My aim was to find a crystal among 9 crystals that contain tellurium with a Young's modulus of 46.53 GPa, allowing a deviation of 0.80 GPa. Each candidate was calculated separately with PET-OMat-S+D3(BJ) in UPET.

From earlier calculations, I already knew the volume per atom of each candidate. These values are listed here:

| candidate | volume per atom (Å³) |
|---|---|
| Cd6Te2SeS3 (P31m) | 28.77 |
| In8Te3Se3S2 (P3m1) | 30.80 |
| Zn2HgTe3 (P3m1) | 30.41 |
| Cd6Te4SeS (P3) | 31.93 |
| BeTe2 (Pa-3) | 22.12 |
| Cd3Hg3Te4S2 (Pm) | 31.69 |
| Mg2ZnAl3Sb3Te3 (Cm) | 30.19 |
| InSb3Te3Se3 (R3m) | 28.60 |
| Sb4Te3Se2S (Cm) | 28.55 |

My choice was guided by a trend in earlier results for crystals that contain tellurium: those with a larger volume per atom mostly have a lower Young's modulus. I started with BeTe2, which gave 86.04 GPa. To bring the result down, I went to Cd6Te2SeS3, which has a larger volume per atom (28.77 Å³). Its result was 32.90 GPa. This was too low, so I chose a crystal with a smaller volume per atom next: Sb4Te3Se2S, whose volume per atom is 28.55 Å³. It gave 47.06 GPa. So this is the crystal I was searching for, and I stopped at this point.